Which of 8 crystals with the cubic Laves structure that contain platinum has a lattice parameter a of 7.89 Å, within 0.02 Å? We calculate the lattice parameter a one candidate at a time with PET-OMat-S in UPET 0.3.1. The table below gives the known mean atomic mass of each candidate.

```
candidate  mean atomic mass (u)
YPt2                        160
CaPt2                       143
LiPt2                       132
LaPt2                       176
NaPt2                       138
SrPt2                       159
Cu2Pt                       107
GdPt2                       182
```

For crystals with the cubic Laves structure that contain platinum, earlier results suggest a simple guide: a higher mean atomic mass usually comes with a larger lattice parameter a.

1. We start with CaPt2, whose lattice parameter a comes out as 7.71 Å.
2. Since the result is below the target, we pick a crystal with a higher mean atomic mass, namely SrPt2 (159 u). It gives 7.88 Å.

This crystal is the one we were looking for, and the search stops here.